At what shear strain between [100] and [001] does SrCaTi2O6 (I-42m) reach a mean nearest-neighbour distance of 2.0663 Å, within 0.0007 Å? I worked it out with rigid-ion Morse calculations in LAMMPS. Keep in mind that I can only compute at 0, +1.5, +3 and +4.5 %.

My first run was at +1.5 %, which gives 2.0718 Å. This is above the target, but one run isn't enough to know where to go, so the second run was at +4.5 %, giving 2.0666 Å. That meets the target within the tolerance, after two runs.